For La3Pt2 (R-3) we ask which share of Pt replaced by Pd gives a formation energy of -1.0113 eV/atom within 0.0200 eV/atom. The answer comes from a series of SevenNet-l3i5 calculations carried out in SevenNet 0.13.0. Our choice is restricted to 0, 33.3, 66.7, 83.3 and 100 %, because these are the only settings at which a run can be done.

The first run, at 83.3 %, gives -0.7298 eV/atom.

Since the result is too high and one run gives no direction, we add a run at 33.3 %. It gives -0.8920 eV/atom.

We keep going the same way, to 0 %, and obtain -0.9988 eV/atom.

This matches the target of -1.0113 eV/atom within the tolerance, so the search stops after three runs.